The search covers 11 crystals that contain nickel. Sought: a density of states near the Fermi level of 0.487 states/eV per atom within 0.020 states/eV per atom, calculated with AM05 in Quantum ESPRESSO, one candidate per run. The structures used here were first relaxed with PBEsol.

Listed below, the mean atomic mass of every candidate, known beforehand.

```
candidate        structure  mean atomic mass (u)
Al4Ni3                C2/m                    41
FeNiPt2               P2/m                   126
Al4Ni3Pd            P4/mmm                    49
Mn4Al5Ni            P4/mmm                    41
Al4Ni3Rh            P4/mmm                    48
HfNi2          cubic Laves                    99
CoNiB2              Pmn2_1                    35
Ba2NiCu2Se2O2       I4/mmm                    72
CaNiGeH             P4/nmm                    43
FeNi3           Cu3Au type                    58
CoNiRuSi6             P3m1                    43
```

Among crystals that contain nickel, those with a higher mean atomic mass have mostly had a higher density of states near the Fermi level in earlier results. The choice follows this trend.

First candidate: FeNi3, with a density of states near the Fermi level of 0.763 states/eV per atom. Since the value is above the target, CoNiB2 follows, with its lower mean atomic mass of 35 u. It gives 0.453 states/eV per atom. Being below the target, this result points to a crystal with a higher mean atomic mass. Al4Ni3, whose mean atomic mass is 41 u, gives 0.497 states/eV per atom. The target was 0.487 states/eV per atom, and this crystal meets it. Search stopped after three runs.